**Search over strain along [1-100] under uniaxial stress for the target mean nearest-neighbour distance of MgHgSe2 (P3m1)**

Objective: find the strain along [1-100] under uniaxial stress at which the mean nearest-neighbour distance of MgHgSe2 (P3m1) reaches 2.6309 Å, within 0.0005 Å. Method: vdW-DF-cx calculations in SIESTA. Only the settings -2.25, -1.5, -0.75 and 0 % can be run.

Run 1 at 0 %: 2.6339 Å. Status: too high. Because stretching a crystal usually moves its atoms apart, the search moves to -1.5 %, which yields 2.6278 Å. The last two runs, joined by a straight line, give an estimate of about -0.74 %. The next run is at -0.75 %, the nearest setting available, and gives 2.6308 Å. The target of 2.6309 Å is met within tolerance, and the search stops here.

The following table records each run described above, in the order performed.

```
strain (%),mean nearest-neighbour distance (Å)
0,2.6339
-1.5,2.6278
-0.75,2.6308
```